A target ionisation energy for SiGe (wurtzite): search over the thickness of a hydrogen-capped film with (11-20) faces

The task is set for SiGe (wurtzite). At which thickness of a hydrogen-capped film with (11-20) faces does its ionisation energy come to 4.75 eV, within 0.05 eV? Calculations with r2SCAN in VASP are used to answer this. Only the settings 3.9, 5.9, 7.8 and 9.8 Å are available for runs.

First, 3.9 Å is tried. It gives 5.69 eV. Too high a value was returned by the first run. That run had been made at an extreme setting. For this reason the remaining candidates all lie on one side, and 5.9 Å is taken next. The result is 5.23 eV. The step went the right way. It fell short, so 7.8 Å is taken next. It gives 4.90 eV. The target is approached but not reached. A run further on, at 9.8 Å, gives 4.72 eV. The tolerance is met, so no further runs are needed.